The task is to find the strain along [001] under uniaxial stress at which the mean nearest-neighbour distance of Si4Ge3SnC2 (Cm) reaches 2.0549 Å, within 0.0010 Å. This is answered by calculations with PBEsol in VASP 6.6.1. A run may be performed at each of the settings -2, -1, 0, +1 and +2 %, but at no other setting.

The search begins at -1 %, where the result is 2.0601 Å. The result so far is too high, and since stretching a crystal usually moves its atoms apart, the setting -2 % is the appropriate next step. It gives 2.0551 Å. This result is acceptable within the tolerance, which ends the search.